Strain along [0001] under uniaxial stress required for a chosen density in AlGaCO (P3m1)

Using VASP at the PBEsol level, we searched for the strain along [0001] under uniaxial stress giving AlGaCO (P3m1) a density of 4.357 g/cm³, within 0.005 g/cm³. Calculations can only be run at the following settings: 0, +1.2, +2.4 and +3.6 %.

At 0 % the result is 4.421 g/cm³. The value so far is too high. Since stretching a crystal usually lowers its density, the next run uses +1.2 %, which gives 4.391 g/cm³. From the last two runs, a linear estimate gives roughly +2.6 %. The run at +2.4 %, the closest available, yields 4.359 g/cm³. That falls within the tolerance, which ends the search after three runs.